**Screening of crystals that contain indium for a set maximum zone-centre phonon frequency without LO shift**

Which of 12 crystals that contain indium has a maximum zone-centre phonon frequency without LO shift of 156.50 cm⁻¹, within 30.00 cm⁻¹? The maximum zone-centre phonon frequency without LO shift is calculated with PET-OMat-S in UPET 0.3.1, one candidate at a time.

Each candidate's mean nearest-neighbour distance, known from earlier calculations, is given in the following table.

| candidate | structure | mean nearest-neighbour distance (Å) |
|---|---|---|
| InAs | rock salt | 2.87 |
| In4SbAsP2 | Amm2 | 2.64 |
| Sc5In2N7 | I-4m2 | 2.13 |
| AlIn2SbN2 | Pm | 2.17 |
| InSiCN | P3m1 | 1.91 |
| Al2In5N7 | C2 | 2.03 |
| GaInSbN | R3m | 2.21 |
| InNiCuSn | F-43m | 2.86 |
| InB2AsP2 | I-4m2 | 2.13 |
| GaIn4As2P3 | Imm2 | 2.56 |
| InPt5Si | P4/mmm | 2.57 |
| InCu2Ag | P-3m1 | 2.74 |

Guiding the choice here is a trend from earlier results for crystals that contain indium, in which a larger mean nearest-neighbour distance mostly comes with a lower maximum zone-centre phonon frequency without LO shift.

For the first candidate, InSiCN, the result is 795.53 cm⁻¹. Since the result is too high, InNiCuSn is chosen for its larger mean nearest-neighbour distance (2.86 Å). It gives 146.77 cm⁻¹. The search is complete, since this crystal's result is within the tolerance.